We searched 9 crystals that contain aluminium for one with a band gap of 4.39 eV (within 0.09 eV). Candidates were calculated one after another with PBE in ABINIT.

The table below gives the known mean atomic mass of each candidate.

| candidate | mean atomic mass (u) |
|---|---|
| ScAlBi2O6 (P4/mmm) | 58.6 |
| AlGaBiP (Pmm2) | 84.2 |
| AlNiCu2 (F-43m) | 53.2 |
| Al5As2P3 (R3m) | 37.8 |
| AlAg (P4/mmm) | 67.4 |
| GaAlP2 (P-4m2) | 39.7 |
| MgZnAl4O8 (F-43m) | 23.3 |
| AlGa2N3 (P3m1) | 34.7 |
| AlGaPN (Pmm2) | 35.4 |

Among crystals that contain aluminium, a higher mean atomic mass had mostly gone with a smaller band gap in earlier results, and we chose candidates accordingly.

The first candidate was Al5As2P3, and its band gap came out as 1.39 eV.

The result fell short of the target, so we went to MgZnAl4O8, whose mean atomic mass of 23.3 u is lower. It gave 4.37 eV.

This crystal met 4.39 eV, which ended the search after two runs.